At which thickness of a film with (100) faces does the ionisation energy of YSc2InN4 (I-4m2) reach 3.441 eV, within 0.002 eV? We answer this with PBE calculations in SIESTA 5.4.2. The crystal structures were relaxed beforehand with PBEsol. We can only run the calculation at 4.6, 6.9, 9.3 and 11.6 Å. No other settings are available.

The first run, at 4.6 Å, gives 3.295 eV. The first run used the setting at one end of the range, and its result was too low. Only settings on one side remain. The next run uses 6.9 Å and gives 3.441 eV. The value matches 3.441 eV within the tolerance, and no further run is needed.